The question is which share of Ge replaced by Si brings the lattice parameter c of GeSn (R3m) to 53.749 Å, within 0.050 Å. It is answered by PET-OMat-S calculations carried out with UPET 0.3.1. Runs are available at 0, 40, 60, 80 and 100 % and at no intermediate or further settings.

The first run, at 100 %, gives 53.159 Å. With the first run at the edge of the range giving too low a value, the search could only move in one direction. 60 % was therefore used next and gave 53.559 Å. From the last two runs, a linear estimate gives roughly 41 %. The next run is therefore at 40 %, the nearest possible setting, and gives 53.730 Å. Since this is close enough to 53.749 Å, the search is complete.